Which shear strain between [100] and [001] puts the band gap of Ba4Sn5PbO15 (P4/mmm) where I want it

Using r2SCAN in VASP, I vary the shear strain between [100] and [001] until the band gap of Ba4Sn5PbO15 (P4/mmm) is 1.536 eV to within 0.007 eV. My runs have to be done at one of 0, +2.25, +4.5 and +6.75 %.

I started at 0 % and got 1.676 eV. My starting point was already at the end of the range, and the result there was too high. That leaves only one direction to go, so the next run was +4.5 %, which gave 1.616 eV. Right direction, not far enough. Next is +6.75 %, further on, which gives 1.533 eV. Good enough: the result is within tolerance, and I made three runs in total. Interpolated between the runs, the setting for exactly 1.536 eV is about +6.67 %.